**Tuning the lattice parameter b of Pb2SeS (C2/m) by share of Pb replaced by Al**

This search finds the share of Pb replaced by Al for which Pb2SeS (C2/m) reaches a lattice parameter b of 4.0687 Å, with a tolerance of 0.0300 Å. Runs use PBEsol in VASP 6.6.1. Permitted settings for the runs are 0, 6.25, 12.5 and 25 %. Intermediate values are not available.

Starting at 25 % gives 4.0050 Å. The opening run at the end of the available range fell short of the target. With one side excluded, 6.25 % is tried next. It gives 4.2065 Å. Next is 12.5 %, between 6.25 % and 25 %, which bracket the target. It gives 4.1724 Å. Look at 12.5 % and 25 %. No other setting lies between them. The target of 4.0687 Å falls between their results. But both results miss the tolerance. So the search ends with 25 % as the closest, at 4.0050 Å. Drawing a straight line between the two results gives about 20.2 %.